Worked example: searching crystals of space group R3m for a target mean nearest-neighbour distance

The task: among 10 crystals of space group R3m, find one with a mean nearest-neighbour distance of 1.897 Å, give or take 0.030 Å. Each candidate is calculated separately with r2SCAN+D3(BJ), using VASP.

To guide the choice, we use the mean atomic mass, which is known for all candidates:

| candidate | mean atomic mass (u) |
|---|---|
| GaBAs2 | 57.6 |
| SbAsTe2Se | 106.2 |
| Al2AsP | 40.0 |
| VS2 | 38.4 |
| ScAsTeSe2 | 81.1 |
| NbS2 | 52.3 |
| CSO | 20.0 |
| TiWS4 | 60.0 |
| Hg6PbS7 | 116.8 |
| TaS2 | 81.7 |

For crystals of space group R3m, earlier results show the mean atomic mass and the mean nearest-neighbour distance mostly rising together, so a higher mean atomic mass suggests a larger mean nearest-neighbour distance. That guides our choice. We start with TaS2, which gives 2.466 Å. That's above the target. Next is Al2AsP, whose mean atomic mass is lower at 40.0 u, and it gives 2.382 Å. Too high a result points to a lower mean atomic mass, and CSO, at 20.0 u, is calculated next, yielding 1.295 Å. Drawing a straight line through the last two points, we expect the target near a mean atomic mass of 31.1 u. The closest candidate left is VS2, at 38.4 u. Its result is 2.334 Å. At this point the exercise has a clear outcome. Following the rule, the wanted crystal should have a mean atomic mass from 20.0 u to 38.4 u, but no untried candidate lies in that interval. Of the crystals we did compute, VS2 came nearest, with 2.334 Å. In all, the search took four runs.